Find the share of Mg replaced by Cu for which the density of Mg3ZnO4 (Pmmm) equals 4.43 g/cm³, within 0.10 g/cm³. The calculations use PBEsol and run in the unnamed code. The runs can be done at 0, 33.3, 66.7 and 100 %. No other settings are possible.

Start with 33.3 %. The calculation returns 5.34 g/cm³.

Too high. With one point we cannot tell which way to move. So we try 66.7 %. The result is 6.27 g/cm³.

A straight line through the last two runs reaches the target at about 1 %. The nearest setting available is 0 %. It gives 4.45 g/cm³.

This meets the target of 4.43 g/cm³ within the tolerance. The search took three runs.